For AlInO3 (R32), which biaxial strain in the (0001) plane gives a band gap of 2.356 eV, to within 0.010 eV? Calculations with PBEsol, run in Quantum ESPRESSO, will tell us. Calculations are possible at -0.5, 0, +0.5 and +1 %, but not at any setting in between.

A first run at 0 % yields 2.509 eV. That value is too high, but a single run does not show in which direction to move. A second run at -0.5 % gives 2.578 eV. From a straight line through the two most recent points, the target lies near +1.11 %. At +1 %, the nearest available setting, the result is 2.356 eV. That is within the tolerance, so the search finishes after three runs.